Dependence of the mean nearest-neighbour distance of Al2AsP (Pmn2_1) on biaxial strain in the (001) plane

Calculations with GFN1-xTB, carried out in tblite 0.8.0, are used to find the biaxial strain in the (001) plane that brings the mean nearest-neighbour distance of Al2AsP (Pmn2_1) to 2.383 Å, within 0.001 Å. The data cover the settings -0.8, 0, +0.8 and +1.6 % and no others.

Starting at -0.8 % yields 2.372 Å. So far the result is too low, and stretching a crystal usually moves its atoms apart. The search therefore moves to 0 %, which gives 2.382 Å. That result meets the target of 2.383 Å within the tolerance, so no further runs are needed.